Here the question is which of 15 crystals that contain antimony gives a longitudinal speed of sound of 5.1 km/s. A deviation of 0.1 km/s is allowed. The longitudinal speed of sound is calculated candidate by candidate, using PET-OMat-S in UPET 0.3.1.

Earlier calculations give the mean nearest-neighbour distance of each candidate. The table lists them.

| candidate | mean nearest-neighbour distance (Å) |
|---|---|
| Ga5Sb2As2P (R3m) | 2.50 |
| Al3GaSb3As (Amm2) | 2.60 |
| AlIn4SbAs5P (Cm) | 2.60 |
| Ga3InSb3As (Cm) | 2.62 |
| B5SbAs3P (R3m) | 2.07 |
| Al2In2Sb3As (Fmm2) | 2.64 |
| B4SbAsP2 (R3m) | 2.02 |
| Zr3TiCo4Sb4 (P-43m) | 2.61 |
| B5Sb3As2 (Imm2) | 2.15 |
| BaHfBiSb (R3m) | 3.11 |
| Al3GaIn2Sb2As4 (Cm) | 2.55 |
| Zn2Ge2SbP3 (C2) | 2.40 |
| Al2InSb2As (P3m1) | 2.62 |
| Al3Sb2As (P3m1) | 2.60 |
| ZnSiSbAs (C2) | 2.49 |

For crystals that contain antimony, earlier results link two properties. When the mean nearest-neighbour distance is larger, the longitudinal speed of sound is mostly lower. The search follows this trend. The first candidate is B5SbAs3P. Its longitudinal speed of sound comes out at 7.4 km/s. This lies above the target. A larger mean nearest-neighbour distance should help. Al3GaIn2Sb2As4 is taken next, with a mean nearest-neighbour distance of 2.55 Å. The result is 4.5 km/s. A straight line through the last two results puts the target at a mean nearest-neighbour distance of about 2.45 Å. Among the crystals left, ZnSiSbAs comes nearest, at 2.49 Å. It gives 4.5 km/s. This lies below the target. A smaller mean nearest-neighbour distance should help. Zn2Ge2SbP3 is taken next, with a mean nearest-neighbour distance of 2.40 Å. The result is 5.1 km/s. This crystal meets the target of 5.1 km/s. The search is complete.